# Finding a crystal with a wanted band gap among crystals that contain zinc

Using PBE in CP2K, I calculated the band gap for one candidate at a time, to find which of 16 crystals that contain zinc reaches 0.963 eV within 0.100 eV. Before these calculations, the structures were relaxed with PBEsol. Each candidate's mean atomic mass, known in advance, is given below:

| candidate | structure | mean atomic mass (u) |
|---|---|---|
| ZnOsAs2 | R3m | 101.36 |
| ZnGaNi2 | P4/mmm | 63.12 |
| ZrZnN2 | Ima2 | 46.15 |
| Zn2Al3InO8 | R-3m | 32.47 |
| Zn2SiO4 | Pbam | 31.83 |
| Mg2ZnN2 | I4/mmm | 28.40 |
| ZnNiW6 | Pm-3 | 153.39 |
| MgZn2O3 | Cc | 33.84 |
| ZnAl2Se4 | spinel | 62.18 |
| La2TiZnO6 | P4/mmm | 48.71 |
| MgZn2 | cubic Laves | 51.69 |
| ZnSiO3 | R-3 | 28.29 |
| Zn6CdHgS8 | P3m1 | 60.11 |
| Zn5Se2S3 | R3m | 58.10 |
| MgZn3Si4N8 | P1 | 27.80 |
| Zn3AgSbO6 | R-3c | 47.43 |

Among crystals that contain zinc, a higher mean atomic mass has mostly gone together with a smaller band gap in earlier results, and this guided the search.

1. The search began with ZnNiW6, which gave 0.000 eV.
2. To bring the value up, the next crystal needed a lower mean atomic mass. I took ZnOsAs2, with 101.36 u, and the result was 0.000 eV.
3. This value is too low. A lower mean atomic mass was called for, so I chose ZnGaNi2, at 63.12 u, which gave 0.000 eV.
4. Since this falls short of the target, I turned to a crystal with a lower mean atomic mass, namely MgZn2O3 (33.84 u), and obtained 1.537 eV.
5. A straight line through the last two results puts the target at a mean atomic mass of about 44.77 u. Of the candidates left, ZrZnN2 comes nearest, at 46.15 u, and it gave 0.920 eV.

This is the crystal I was looking for, so the search ends here.